At which biaxial strain in the (001) plane does the mean nearest-neighbour distance of La4S5O (Cm) reach 2.6645 Å, within 0.0007 Å? Calculations with SevenNet-0+D3(BJ) in SevenNet are used to answer this question. Calculations are available only at the following settings: -3.6, -2.4, -1.2 and 0 %.

Starting at 0 % gives a value of 2.6723 Å.

It is well established that stretching a crystal usually moves its atoms apart. As the current result was too high, the setting -1.2 % was the sensible next choice, and it returned 2.6690 Å.

On a linear estimate from the last two runs, the target lies near -2.8 %. The nearest setting on offer is -2.4 %, with a result of 2.6643 Å.

The result falls within the tolerance, which concludes the search.